At which strain along [001] under uniaxial stress does the mean nearest-neighbour distance of Zr3HfO8 (Amm2) come to 2.0695 Å, within 0.0010 Å? Runs with PET-MAD-S 1.6 in UPET were made to find out. Only the settings -4.5, -3, -1.5 and 0 % were available for the runs.

At 0 %, the first run gave 2.0667 Å.

After the first run at an extreme setting gave a value that was too low, the search was limited to settings on one side. The result for -3 % was 2.0779 Å.

The target lay between the results at -3 % and 0 %, so the next run was made at -1.5 %, between the two. It gave 2.0719 Å.

Between the neighbouring settings -1.5 % and 0 % the result passed through 2.0695 Å, but no available setting came within the tolerance. The closest result, 2.0719 Å, came from -1.5 %. A linear estimate put the crossing at about -0.8 %.